**The maximum zone-centre vibration frequency of SiC (zinc blende) as a function of share of C replaced by Ge**

At which share of C replaced by Ge does the maximum zone-centre vibration frequency of SiC (zinc blende) reach 403.78 cm⁻¹, within 20.00 cm⁻¹? We answered this with calculations using PBEsol in VASP. The available runs are restricted to 0, 25, 50 and 100 %, and intermediate settings were not computed.

The search began at 50 %, where the value is 610.12 cm⁻¹. This is too high, and since one run does not show which way to go, we made a second run at 100 %, which gives 406.62 cm⁻¹. The target, 403.78 cm⁻¹, is thus reached within the tolerance after two runs, and the search ends.